## The density of ZrHfTi2N4 (Cmmm) as a function of biaxial strain in the (001) plane

The question addressed is which biaxial strain in the (001) plane brings the density of ZrHfTi2N4 (Cmmm) to 8.113 g/cm³, within 0.020 g/cm³. Answers are obtained from r2SCAN calculations carried out in VASP. Calculations are available only at the following settings: 0, +1.5, +3 and +4.5 %.

Starting at +3 %, one obtains 7.775 g/cm³. So far the value is too low. It is known that stretching a crystal usually lowers its density. The search therefore moves to 0 %, and the result is 8.102 g/cm³. This agrees with the target of 8.113 g/cm³ within the tolerance, and the search ends after two runs.